This search looks for the biaxial strain in the (001) plane that gives Al3SbAs2 (Cm) a minimum direct gap of 1.49 eV, allowing 0.01 eV. All runs are done in GPAW 26.7.0 with r2SCAN. Runs are possible only at the following settings: 0, +1, +2 and +3 %.

At 0 %, the first calculation yields 1.38 eV. The first run used the outermost setting and gave a value that is too low. Only settings on one side remain, so the next run uses +2 %. It gives 1.50 eV. The value is within the tolerance. The search ends.